I am looking for the strain along [001] under uniaxial stress at which the band gap of Mg3N2O8 (P2_1/c) comes to 5.076 eV (within 0.005 eV), using PBE in VASP 6.6.1. I have set up calculations at -2, -1, 0, +1 and +2 % only. Settings between these values are not possible.

I started at 0 %, which gives 5.104 eV. The value is above the target, and with a single point I cannot tell which way to move. I tried +1 % next and got 5.077 eV. Since this is within the tolerance, no further runs were needed.